Which pressure gives Y2Br3N (Ibam) a lattice parameter c of 6.153 Å, within 0.007 Å, is determined here by calculations with r2SCAN in VASP 6.6.1. Runs could be performed at 0, 1.5, 3 and 4.5 GPa and at no other settings.

To begin with, a run at 0 GPa gives 6.245 Å.

The value so far was too high. Since pressure usually shortens the lattice parameters, the next run moved to 1.5 GPa, which gave 6.197 Å.

By a linear estimate from the last two runs, the target lies at about 2.9 GPa. At 3 GPa, the nearest setting available, the value is 6.154 Å.

Since this is within the tolerance of the target value, the search was complete after three runs.